This search goes through 13 crystals of space group Cm looking for a longitudinal speed of sound of 3.444 km/s (tolerance 0.100 km/s). Each candidate is calculated on its own, using PET-OMAD-S in UPET 0.3.1. The table below gives the mean nearest-neighbour distance of each candidate, taken from earlier calculations.

```
candidate      mean nearest-neighbour distance (Å)
Mg4TeSe2S                                     2.54
GaInN2                                        2.00
Si2Ge4SnPb                                    2.47
AlGaIn2Sb2As2                                 2.57
Si3GeSn3                                      2.47
TaSi3C4                                       1.78
In5AsP4                                       2.55
Ti3Mo3C5                                      2.06
GaIn5As3P3                                    2.52
Al2InBi2As                                    2.60
Si5SnC6                                       1.90
InTlN2                                        2.18
AlGaInN3                                      1.94
```

Among crystals of space group Cm, a larger mean nearest-neighbour distance mostly goes with a lower longitudinal speed of sound in earlier results. We use that to guide the choice.

The first run is TaSi3C4, giving 7.686 km/s. The last result is above the target, so the search moves to a larger mean nearest-neighbour distance. Si2Ge4SnPb, with 2.47 Å, gives 4.139 km/s. Too high, so we chose AlGaIn2Sb2As2, with a larger mean nearest-neighbour distance of 2.57 Å. It gives 3.997 km/s. Since the value exceeds the target, the next candidate is Al2InBi2As, whose mean nearest-neighbour distance is larger at 2.60 Å. Its result is 3.456 km/s. That settles it: this is the crystal we were looking for.